We searched for the biaxial strain in the (010) plane that brought the mean nearest-neighbour distance of WMo3S8 (Imm2) to 2.397 Å, within 0.001 Å, using MACE-MPA-0+D3(BJ) calculations performed with MACE 0.3.16. The grid of settings comprised -1.5, -1, -0.5 and 0 % only.

The first run, at 0 %, gave 2.406 Å. The run so far had given a value that was too high. The next setting, −1 %, was taken on the side indicated because stretching a crystal usually moves its atoms apart. It yielded 2.400 Å.

From the last two points, a linear estimate put the target at roughly −1.50 %. The closest setting, −1.5 %, was used next and gave 2.397 Å. This was within the tolerance, and the search ended.